The question here is at which pressure the band gap of Si3N4 (Fd-3m) reaches 3.41 eV, to within 0.01 eV. We answer it with PBE+D4 calculations in VASP 6.6.1. Only the settings 0, 4, 8 and 16 GPa are available for runs.

At 8 GPa, the first value obtained is 3.51 eV.
This is above the target. With only one point, the direction is not yet clear, so we try 16 GPa next, which gives 3.60 eV.
From a straight line through the last two runs, the target should lie near -0.9 GPa. A run at 0 GPa, the nearest setting on offer, gives 3.41 eV.
This is within tolerance. The answer is 0 GPa, where the value is 3.41 eV, found after three runs.

All of the runs above are collected in the following table, in the order in which they were made.

```
pressure (GPa),band gap (eV)
8,3.51
16,3.60
0,3.41
```